The aim of this part was to find the pressure at which the band gap of AgPbBrO (P4/nmm) reached 1.447 eV, within 0.020 eV. To answer this, calculations were run with HSE06 in VASP 6.6.1. Before these calculations, all structures had been relaxed with r2SCAN+rVV10. Runs were possible only at the settings 0, 1, 2, 3 and 4 GPa, so the calculations were limited to these values.

The first run, at 4 GPa, gave 1.557 eV. Since the first run had been at the end of the available settings and its value was too high, the remaining candidates all lay on one side. Running 3 GPa next gave 1.436 eV.

This result was close enough to the target of 1.447 eV, and the search was stopped after two runs. By interpolating between the runs, I estimated that exactly 1.447 eV would be reached at about 3.09 GPa.